At which biaxial strain in the (001) plane does the mean nearest-neighbour distance of WMoS4 (Pm) reach 2.3986 Å, within 0.0006 Å? This was determined with PBE+D3(BJ) calculations in GPAW. At -1, -0.5, 0, +0.5 and +1 %, and at no other setting, runs could be performed.

The first run, at 0 %, gives 2.4018 Å. The value obtained so far is too high. Since stretching a crystal usually moves its atoms apart, the next run uses -1 %, which gives 2.3959 Å. Joining the last two runs by a straight line gives an estimate of about -0.54 %, and the closest setting that can be used, -0.5 %, gives 2.3988 Å. That is close enough to 2.3986 Å, and the search concludes after three runs.